**Tuning the lattice parameter b of Cs2MgAsI (Ima2) through the share of As replaced by Sb**

Using LDA in VASP, we search for the share of As replaced by Sb at which the lattice parameter b of Cs2MgAsI (Ima2) equals 15.04 Å to within 0.03 Å. The calculations, however, can be carried out only at 0, 25, 50, 75 and 100 %, so any answer has to come from among these settings.

The search opens with a run at 100 %, which gives 15.32 Å.

A value that is too high at an end of the range tells us which way to go, since settings exist on one side only. The next step is 50 %, and this run gives 15.05 Å.

This meets the target of 15.04 Å within the tolerance, which brings the search to an end.